There are 12 crystals of space group R3m to choose from. We want one whose minimum direct gap is 1.95 eV, to within 0.06 eV. The minimum direct gap is calculated for each candidate in turn, with VASP at the HSE06 level. All calculations start from structures relaxed with PBE+D3(BJ).

The mean atomic mass is already known for every candidate. It is listed below.

| candidate | mean atomic mass (u) |
|---|---|
| Sc2TeSe2 | 75.09 |
| ZnSiN2 | 30.37 |
| WS2 | 82.65 |
| Sb2TeSeS | 96.43 |
| Ga2TeSe | 86.50 |
| Mg2AsCl | 39.75 |
| ScSbTe2S | 90.80 |
| Mg2AsI | 62.61 |
| Mg2AsBr | 50.86 |
| SbAsTeSe2 | 96.44 |
| BiSb3Te5S | 124.43 |
| Bi4Te3S3 | 131.49 |

We pick candidates using earlier results for crystals of space group R3m. In that group, a higher mean atomic mass mostly means a smaller minimum direct gap.

First up is BiSb3Te5S, with a minimum direct gap of 0.41 eV.

The result is below the target. The next candidate should have a lower mean atomic mass. We take Mg2AsBr, whose mean atomic mass is 50.86 u, and get 0.85 eV.

Below target. The next choice is ZnSiN2, with a lower mean atomic mass of 30.37 u. Its result is 1.97 eV.

This is the crystal the search was after. It took three runs to find it.